The volume per atom of Sc3InN4 (C2/c) as a function of biaxial strain in the (001) plane

This section locates, by MACE-MPA-0 calculations in MACE, the biaxial strain in the (001) plane for which the volume per atom of Sc3InN4 (C2/c) equals 12.3 Å³ within 0.1 Å³. Calculations are available only at -1.5, 0, +1.5 and +3 %.

Starting at 0 %, we obtain 11.8 Å³. The value so far is too low. Since stretching a crystal usually gives it more volume, the next run used +1.5 %, which gave 12.0 Å³. From the last two runs, a linear estimate puts the target at about +3.8 %. The closest available setting is +3 %, which gives 12.3 Å³. The target of 12.3 Å³ is thus met within the tolerance, and the search stops here.